Calculations with PBE in ABINIT 10.8.3 are used to find the biaxial strain in the (0001) plane at which the mean nearest-neighbour distance of AlGaIn2O6 (R3) equals 1.989 Å within 0.003 Å. Only the settings -4.5, -3, -1.5 and 0 % are available for calculation, and no values in between can be run.

At 0 %, the first calculation gives 1.995 Å.
It is known that stretching a crystal usually moves its atoms apart. Because the current value is too high, the next run used −3 % and obtained 1.969 Å.
The target lies between the results at −3 % and 0 %, so −1.5 % comes next. It gives 1.981 Å.
Between the adjacent settings −1.5 % and 0 % the result crosses 1.989 Å, but neither lands within the tolerance, so no available setting fits. The nearest result is 1.995 Å, from 0 %. A straight line through both results meets the target at roughly −0.6 %.

For reference, the runs described so far are listed below in the order of their execution.

```json
[
  {"strain (%)": 0, "mean nearest-neighbour distance (Å)": 1.995},
  {"strain (%)": -3, "mean nearest-neighbour distance (Å)": 1.969},
  {"strain (%)": -1.5, "mean nearest-neighbour distance (Å)": 1.981}
]
```